I wanted one of 14 phosphorus-doped crystals with a maximum gap near the Fermi level of 0.875 eV, within 0.040 eV. The candidates were calculated one by one with r2SCAN in VASP. These are the change in volume per atom values from earlier calculations, one per candidate:

| candidate | crystal structure | defect | change in volume (%) |
|---|---|---|---|
| Sn2SeO3 | R-3m | P-doped, cell of 24 atoms | 0.49 |
| ZrSn3S8 | R-3m | P-doped, cell of 24 atoms | 1.30 |
| AlCuO2 | P6_3/mmc | P-doped, cell of 32 atoms | 5.01 |
| SnC | P6_3mc | P-doped, cell of 32 atoms | 3.71 |
| GaAs | wurtzite | P-doped, cell of 36 atoms | -0.95 |
| Zr3Si5C8 | P-4 | P-doped, cell of 32 atoms | -0.70 |
| CsLaS2 | R-3m | P-doped, cell of 28 atoms | 0.72 |
| Pb3Se2S | I4/mmm | P-doped, cell of 30 atoms | -1.44 |
| Pb4SeS3 | Pmmm | P-doped, cell of 32 atoms | -1.43 |
| SrCaO2 | R-3m | P-doped, cell of 28 atoms | 5.33 |
| KS | P-62m | P-doped, cell of 36 atoms | 0.78 |
| Si5Ge | Cmc2_1 | P-doped, cell of 36 atoms | -0.37 |
| Si7Ge | I-42m | P-doped, cell of 32 atoms | -0.80 |
| Os2Si3 | Pbcn | P-doped, cell of 40 atoms | -0.02 |

Looking at earlier results for phosphorus-doped crystals, those with a larger change in volume per atom tend to have a larger maximum gap near the Fermi level. I used that to pick candidates.

I started with P-doped SrCaO2, which gives 1.774 eV.

That's above the target. Next is P-doped Sn2SeO3, whose change in volume per atom is smaller at 0.49 %, and it gives 0.859 eV.

This one meets the target of 0.875 eV, so the search ends here after two runs.